## Finding the biaxial strain in the (111) plane that gives Cu2AgSn (Heusler) a chosen density

At which biaxial strain in the (111) plane does the density of Cu2AgSn (Heusler) reach 8.88 g/cm³, within 0.04 g/cm³? PET-MAD-S 1.6 calculations in UPET answer this. The set of possible settings consists of 0, +1.5, +3 and +4.5 % and nothing in between.

We begin with 0 %. The result is 9.37 g/cm³. We know that stretching a crystal usually lowers its density. With the current value too high, this points to +1.5 %, which yields 9.19 g/cm³.

Through the last two results, a straight line hits the target near +4.1 %. At +4.5 %, the nearest setting we can use, we get 8.80 g/cm³. Between +1.5 % and +4.5 % the value crosses the target, so we pick +3 %. The result is 9.00 g/cm³. Between the neighbouring settings +3 % and +4.5 % the result passes the target 8.88 g/cm³, but neither run lands within the tolerance. Of the two, +4.5 % gives the closer value, 8.80 g/cm³. Interpolating linearly, we place the target at roughly +3.9 %.